## Search among crystals of three elements for a prescribed Debye temperature

The search concerns which of 11 crystals of three elements has a Debye temperature of 641 K to within 20 K. Candidates are evaluated one by one using SevenNet-l3i5 in SevenNet.

Known values of the mean atomic mass are given for all candidates in the following table.

```
candidate,structure,mean atomic mass (u)
GaInAs2,P3m1,83.60
AlB3P4,P-43m,22.91
MgGeN2,R-3m,31.24
Li2VSe2,P-4m2,44.55
CdAu3P6,C2,88.92
Mn6AlSi,Pm-3,48.09
CdFe5O8,F-43m,37.12
GaSbTe3,Cc,114.86
Al2CO,R3m,20.49
Y2GaN3,P3m1,48.26
Zr2MoN3,P-3m1,53.40
```

In previous results for crystals of three elements, the mean atomic mass and the Debye temperature tend to move in opposite directions, so a higher mean atomic mass is taken to indicate a lower Debye temperature when candidates are selected. For CdAu3P6, chosen as the starting candidate, the Debye temperature is found to be 161 K. As the result is too low, Al2CO is calculated next, its mean atomic mass of 20.49 u being lower. It yields 676 K. Linear estimation based on the last two results indicates a mean atomic mass of roughly 25.14 u. The candidate nearest to this, AlB3P4 at 22.91 u, results in 763 K. For AlB3P4, the deviation from the target increases rather than decreases, which shows that the mean atomic mass is not all that matters. The search proceeds. As the result is too high, CdFe5O8 is calculated next, its mean atomic mass of 37.12 u being higher. It yields 412 K. A linear estimate from the last two results puts the target near a mean atomic mass of 27.85 u. The nearest remaining candidate, MgGeN2, with 31.24 u, yields 631 K. The target of 641 K is thus met by this crystal, and no further candidates were examined.